Ga3InAs3P (Pm): finding the share of Ga replaced by Al that gives a chosen volume per atom

I looked for the share of Ga replaced by Al at which the volume per atom of Ga3InAs3P (Pm) hits 23.26 Å³ (tolerance 0.01 Å³), using PBEsol in Quantum ESPRESSO. Runs are only available at 0, 33.3, 66.7 and 100 %.

At 33.3 % the result is 23.31 Å³. That is too high, and one run doesn't tell which way to go, so I tried 66.7 %: 23.34 Å³.

Wrong way. Going to the other side, 0 % gives 23.26 Å³. That is within the tolerance, so the search stops here.